Finding a match for a given maximum atomic spin moment in crystals that contain hafnium

Task: find which of 8 crystals that contain hafnium has a maximum atomic spin moment of 0.987 μB, within 0.050 μB. The maximum atomic spin moment is calculated for one candidate at a time, with LDA in SIESTA 5.4.2. Geometry relaxation was done with a different method, PBEsol, before these calculations. From earlier calculations, the density of states near the Fermi level of every candidate is known. It is listed below.

\begin{tabular}{lr}
\hline
candidate & DOS within 0.2 eV of the Fermi level (states/eV per atom) \\
\hline
HfTi3CrN5 (I4mm) & 0.37 \\
HfVO4 (Cmmm) & 0.62 \\
HfCrNO (R3m) & 0.43 \\
Li2HfVO4 (P4/mmm) & 0.28 \\
HfCoNiSi2 (I-4m2) & 0.75 \\
ZrHfCrN3 (I4mm) & 0.35 \\
HfMnSi2 (Pmn2\_1) & 0.42 \\
Hf2TiCrN4 (Pmm2) & 0.39 \\
\hline
\end{tabular}

Guide for the choice: among crystals that contain hafnium, a higher density of states near the Fermi level has mostly come with a smaller maximum atomic spin moment in earlier results.

Start: Li2HfVO4, with a maximum atomic spin moment of 1.575 μB. Above target. Next candidate: Hf2TiCrN4, whose density of states near the Fermi level is higher at 0.39 states/eV per atom. Result: 2.135 μB. The run on Hf2TiCrN4 did not follow the density of states near the Fermi level trend. The result moved away from the target. The search goes on. To bring the value down, a crystal with a higher density of states near the Fermi level is taken: HfVO4, at 0.62 states/eV per atom. Its result is 0.978 μB. This is the crystal that was looked for. The search ends after three runs.